Candidates are drawn from 16 crystals of 5 elements, and for each in turn the formation energy is calculated with PBE in CP2K. The aim is a value of -0.8708 eV/atom, within 0.1000 eV/atom.

For each candidate, the volume per atom has already been calculated. The values are as follows.

```
candidate	volume per atom (Å³)
ZrHfSiGeS8 (I-4)	19.392
CaTi2PbSO5 (Amm2)	15.231
ZrHfNbNiSi4 (P1)	15.836
K3CrAgSeO8 (P3m1)	17.194
ZrAlIn2BO6 (R3m)	15.287
Sr4ZrHf2TiO12 (P4/m)	13.602
Si3GeSn3Pb2C3 (Cm)	22.303
BaSrFeBiO6 (F-43m)	14.593
ZrHfTiCN2 (Amm2)	11.517
TaInBiSbO8 (Cm)	14.178
Al3In3Sb3As2P (Cm)	29.170
GeSnSb2Te2Se3 (Cm)	30.385
KLaMgWO6 (F-43m)	12.671
KLaZrHfO6 (I-4)	13.907
BaCaTi4Pb2O12 (Amm2)	13.831
Ge2BiSbTe2Se3 (Cm)	30.510
```

Within crystals of 5 elements, earlier work shows that a higher formation energy is mostly found together with a larger volume per atom, and candidates are chosen accordingly.

1. The first candidate is KLaZrHfO6, with a formation energy of -3.2325 eV/atom.
2. With the result below the target, Al3In3Sb3As2P follows, having a volume per atom of 29.170 Å³, which is larger. Its result is -0.2196 eV/atom.
3. With the result above the target, Si3GeSn3Pb2C3 follows, having a volume per atom of 22.303 Å³, which is smaller. Its result is 0.6164 eV/atom.
4. Contrary to the rule of thumb, Si3GeSn3Pb2C3 lies further from the target, which shows that the volume per atom is not all that counts. With the result above the target, TaInBiSbO8 follows, having a volume per atom of 14.178 Å³, which is smaller. Its result is -1.6716 eV/atom.
5. Linear estimation from the last two results points to a volume per atom near 17.022 Å³. K3CrAgSeO8, whose volume per atom is 17.194 Å³, is the closest left, and it gives -1.4207 eV/atom.
6. The result falls short of the target. The next candidate is therefore ZrHfSiGeS8, whose volume per atom is larger at 19.392 Å³, and it yields -0.8629 eV/atom.

As the value meets the target of -0.8708 eV/atom within the tolerance, the search ends with this crystal.